# Finding the share of N replaced by C that gives Ta5NbN3 (Cm) a chosen formation energy

Using PBE in the unnamed plane-wave code, I searched for the share of N replaced by C at which Ta5NbN3 (Cm) has a formation energy of -0.722 eV/atom, with a tolerance of 0.020 eV/atom. For this part of the report, the only settings that could be modelled were 0, 33.3, 66.7 and 100 %.

I started at 33.3 %, which gives -0.837 eV/atom.

The result is too low, and a second point is needed to know which way to go. At 100 % the value is -0.604 eV/atom.

A linear estimate from the last two runs puts the target at roughly 66 %, so the next run was at 66.7 %, the closest setting available. It gives -0.722 eV/atom.

This lies close enough to the target of -0.722 eV/atom, and the search was therefore stopped after three runs.